**Finding a crystal with a target minimum direct gap among crystals of space group P3m1**

We want to find, among 11 crystals of space group P3m1, one with a minimum direct gap of 1.140 eV (within 0.100 eV). Each candidate is calculated in turn using PBE+D3(BJ) in CP2K 2026.2.

For each candidate we already have the volume per atom from earlier calculations:

```
candidate  volume per atom (Å³)
Al2InAs3                 24.768
Cd2TeSe                  31.864
AlIn2P3                  23.776
GaAlN2                   11.034
LaLuO3                   14.627
ZnCd2SeS2                24.486
GaAlSb2                  29.197
HgPbSe2                  34.382
MgZnO2                   12.164
AlGa2As3                 23.075
Al2GaInP4                21.516
```

Earlier results show that, for crystals of space group P3m1, those with a larger volume per atom mostly have a smaller minimum direct gap. The choice of candidates follows this.

The first candidate is LaLuO3, with a minimum direct gap of 4.399 eV. That is too high, so the next candidate should have a larger volume per atom: HgPbSe2, with 34.382 Å³. It gives 0.690 eV. A linear estimate based on the last two results points to a volume per atom of around 31.985 Å³. I took Cd2TeSe, whose volume per atom of 31.864 Å³ is closest, and got 0.201 eV. Against the trend, Cd2TeSe ends up further from the target. That means the volume per atom does not account for everything. Since the result is too low, I moved to a crystal with a smaller volume per atom, namely Al2InAs3 (24.768 Å³), which gives 0.798 eV. The linear estimate from the last two results is a volume per atom of roughly 20.703 Å³. Al2GaInP4, with 21.516 Å³, is the closest of those left, and its result is 1.104 eV. So this is the one, and the search ends after five runs.